The search covers 11 crystals of three elements and seeks a volume per atom of 27.00 Å³, within 0.50 Å³, using PBE in VASP for one candidate after another. The following table lists the mean atomic mass of each candidate, which is already known.

| candidate | mean atomic mass (u) |
|---|---|
| Er2Cr2Al (C2/c) | 93.1 |
| Sc3GaN4 (P-43m) | 32.6 |
| Zr2TiAl (R-3m) | 64.3 |
| CoAgO2 (R-3m) | 49.7 |
| DyCo2Ni (R-3m) | 84.8 |
| ScAlBi2 (R-3m) | 122.5 |
| TiNb2N3 (P-3m1) | 45.9 |
| Er3Co8Sn4 (P6_3mc) | 96.5 |
| Eu3FeO (Pm-3m) | 105.5 |
| CrWP2 (P3m1) | 74.4 |
| TiSi3O8 (P3) | 21.7 |

The search relies on a trend from earlier results for crystals of three elements: where the mean atomic mass is higher, the volume per atom is mostly larger as well. The first result, for TiSi3O8, is 17.98 Å³. The value is too low, so DyCo2Ni, with a higher mean atomic mass of 84.8 u, comes next and gives 14.34 Å³. Against the rule of thumb, DyCo2Ni lands further from the target. The mean atomic mass is not all that counts. Since the value lies below the target, the search picks ScAlBi2, whose mean atomic mass of 122.5 u is higher. It gives 27.09 Å³. This crystal meets the target of 27.00 Å³, so no further candidate follows.